Using VASP 6.6.1 with PBE, we look for the pressure at which the density of Ti2PdPtSi4 (Pm) comes to 7.530 g/cm³, to within 0.020 g/cm³. Sampling is restricted to 0, 2.5, 5, 7.5 and 10 GPa, with nothing in between.

At 0 GPa, the first run gives 7.071 g/cm³. Next is 2.5 GPa, chosen because pressure raises the density and the value so far is too low. It gives 7.196 g/cm³. A straight line through the last two runs reaches the target at about 9.2 GPa. The nearest available setting, 10 GPa, gives 7.528 g/cm³. This falls within the tolerance, so the search for 7.530 g/cm³ ends with three runs.